### Dependence of the density of Sc3InN4 (P-43m) on biaxial strain in the (111) plane

Calculations with VASP at the PBE level are used to find the biaxial strain in the (111) plane at which Sc3InN4 (P-43m) has a density of 4.209 g/cm³ ± 0.005 g/cm³. Calculations are available only at -1, -0.5, 0, +0.5 and +1 %.

The search starts at -1 %, which gives 4.287 g/cm³. -0.5 % is chosen next. The value so far is too high, and stretching a crystal usually lowers its density. The run with -0.5 % gives 4.261 g/cm³.

A linear estimate based on the last two runs gives +0.50 %. The closest available setting is +0.5 %. It yields 4.211 g/cm³. This value meets the target within the tolerance, and the search is finished after three runs.